Tuning Mg2Sn (antifluorite) to a target density by way of the biaxial strain in the (001) plane

This search looks for the biaxial strain in the (001) plane that brings the density of Mg2Sn (antifluorite) to 3.61 g/cm³, within 0.01 g/cm³, using optB88-vdW in SIESTA. Possible settings: -1.5, 0, +1.5 and +3 % only.

The first run, at 0 %, gives 3.54 g/cm³.

Next run: -1.5 %, chosen because the value is too low and stretching a crystal usually lowers its density. It gives 3.61 g/cm³. Close enough to 3.61 g/cm³, and the search stops here.